The task is to find which of 14 crystals of space group P3m1 has a mean nearest-neighbour distance of 2.58 Å, within 0.04 Å. Single-candidate runs with LDA in CP2K are used.

Each candidate is listed with its mean atomic mass, which is already known.

| candidate | mean atomic mass (u) |
|---|---|
| Si5C | 25 |
| Si3CO8 | 19 |
| HgPbSb2Te5 | 143 |
| Ge15Sn | 76 |
| Bi5SbTe6 | 161 |
| SiGe7 | 67 |
| In6As5P | 91 |
| InBAsP | 58 |
| Bi2SbS3 | 106 |
| MgSnAs2 | 73 |
| Al4Te2SeS | 59 |
| SiGe | 50 |
| NiCu | 61 |
| AlIn3P4 | 62 |

Among crystals of space group P3m1, a higher mean atomic mass mostly goes with a larger mean nearest-neighbour distance, according to earlier results. The choice of the next candidate follows this trend.

1. Si3CO8 is taken first. Result: 1.49 Å.
2. Too low. Moving to a higher mean atomic mass, HgPbSb2Te5 (143 u) is calculated next and gives 3.04 Å.
3. By a linear estimate, the target corresponds to a mean atomic mass of roughly 106 u. Of those left, Bi2SbS3, at 106 u, is the closest and yields 2.79 Å.
4. The straight line through the two latest results reaches the target near a mean atomic mass of 75 u. The nearest candidate left is Ge15Sn, at 76 u, which gives 2.43 Å.
5. A straight line through the previous two results gives a mean atomic mass of about 88 u for the target. Next is In6As5P (91 u), the nearest remaining, with 2.60 Å.

With a deviation from 2.58 Å inside the tolerance, this crystal is the one sought.